Which of 12 crystals of space group P-3m1 that contain boron has a volume per atom of 13.2 Å³, within 0.2 Å³? The volume per atom is calculated with PBE in VASP, one candidate at a time.

The mean atomic mass of each candidate is already known:

```
candidate	mean atomic mass (u)
Ta5FeB4	100
Hg3Ru9B2C	103
Hg3Ru9BC2	103
Hf4Mo2BN	116
Nb4BPO2	56
SrNi6B4	44
NbV2B3	38
MgB2C2	14
LiAgGe2B2	47
SrMn6B4	42
Hf4W2BN	138
Nb4BPSe2	71
```

Within crystals of space group P-3m1 that contain boron, mean atomic mass and volume per atom mostly rise together in earlier results, with a higher mean atomic mass giving a larger volume per atom. This guides which candidate comes next. The first candidate is Hg3Ru9BC2, and its volume per atom comes out as 14.0 Å³. Since the value is too high, Ta5FeB4 follows, with its lower mean atomic mass of 100 u. The result is 13.1 Å³. Its result matches the target of 13.2 Å³ within the tolerance, and the search stops after two runs.